At which biaxial strain in the (001) plane does the strain normal to the plane of MgZn2O3 (Cmc2_1) come to −1.9 %, within 0.3 %? This is answered by PBEsol calculations carried out in VASP 6.6.1. The settings available for runs are limited to -3, -1.5, +1.5 and +3 %.

A first run is made at −3 %, giving 3.0 %. It is known that a crystal that is stretched in a plane usually gets thinner across it. With the current value too high, +1.5 % was therefore chosen next, and −1.7 % was obtained. Since the target is reached within the tolerance, the search is complete.